Which of the 12 crystals of space group P4/mmm has a maximum zone-centre phonon frequency without LO shift of 685.61 cm⁻¹, give or take 20.00 cm⁻¹? I checked one candidate at a time with r2SCAN calculations in the unnamed plane-wave code. Earlier calculations already give the volume per atom of every candidate, listed below.

| candidate | volume per atom (Å³) |
|---|---|
| TaVC2 | 10.176 |
| Nb5Co4W | 14.609 |
| Pd2SiGe | 15.196 |
| GaAgTeSe | 22.736 |
| GaInS2 | 20.222 |
| Al2Mo | 18.965 |
| Ba3Hf2SnO9 | 14.421 |
| MgCdS2 | 19.144 |
| GaAuTeSe | 22.443 |
| InAlN2 | 10.725 |
| TiAlCu2 | 13.665 |
| GaCuTeSe | 20.459 |

Among crystals of space group P4/mmm, a larger volume per atom has mostly gone with a lower maximum zone-centre phonon frequency without LO shift in earlier results. That steered which candidate I picked next. Starting with GaAgTeSe, I got a maximum zone-centre phonon frequency without LO shift of 159.87 cm⁻¹. To bring the value up, I chose InAlN2, with a smaller volume per atom of 10.725 Å³, and it gave 654.82 cm⁻¹. With the result too low, TaVC2 came next because of its smaller volume per atom (10.176 Å³). It gave 687.19 cm⁻¹. Since this is within the tolerance, this crystal is the answer, found after three runs.